For SiC3 (R3m), the biaxial strain in the (0001) plane is to be found at which the minimum direct gap comes to 2.97 eV ± 0.01 eV. Each setting is calculated with PBEsol in GPAW. We can perform runs at -0.75, 0, +0.75 and +1.5 %, but at no other settings.

We begin at 0 %, which yields 2.91 eV. This is too low. One run does not show which way to move, so a second run is made at +1.5 %. It gives 3.01 eV. From the last two results a linear estimate of +0.90 % follows. The nearest available setting to this is +0.75 %, which gives 2.97 eV. This value satisfies the tolerance, so the protocol stops at this point.